**Selecting by band gap from a set of crystals that contain bromine**

The task is to find, among 14 crystals that contain bromine, one whose band gap is 4.743 eV to within 0.200 eV. Each candidate is calculated in turn with HSE06@PBE in GPAW. These calculations start from structures that had already been relaxed with PBEsol. The table below lists the candidates with their mean atomic mass, which is already known.

```
candidate   structure  mean atomic mass (u)
Ag5IBrCl3        Imm2                    85
NaInBrCl         P4mm                    63
K2PtBr6        P4/mnc                    84
Tl3Br2Cl        P-6m2                   135
Ag2IBr           Amm2                   106
RbPbI2Br       P4/mmm                   125
Rb2SnBrCl5       I4mm                    61
Rb3I2Br        P4/mmm                    98
LaBr2Cl            Pm                    84
Cs2SnI4Br2     I4/mmm                   117
Na2BrF         P4/mmm                    36
LiAg3Br4        Pm-3m                    81
NaBr             Cmcm                    51
Cs2BrCl          R-3m                    95
```

Earlier calculations on crystals that contain bromine show that the band gap mostly decreases as the mean atomic mass increases. This rule, which we apply only to crystals that contain bromine, guides the choice.

We start with NaInBrCl. The calculation gives 2.811 eV.

This is too low, so we turn to a crystal with a lower mean atomic mass: Na2BrF, with 36 u. It gives 6.116 eV.

The linear estimate from the last two results is a mean atomic mass of about 47 u. We take NaBr, whose mean atomic mass of 51 u is nearest, and obtain 4.825 eV.

We have found the crystal we were looking for, which ends the search.